At which biaxial strain in the (001) plane does the volume per atom of BaCuRuAs2 (I-4m2) reach 22.00 Å³, within 0.01 Å³? Calculations with PBE in GPAW answer this. Runs are possible only at 0, +0.5, +1 and +1.5 %.

Starting at +1 %, the result is 21.91 Å³.

With the value too low, the search moves toward +1.5 % because stretching a crystal usually gives it more volume. That run gives 22.00 Å³.

The result lies within the tolerance of the target, and the search stops after two runs.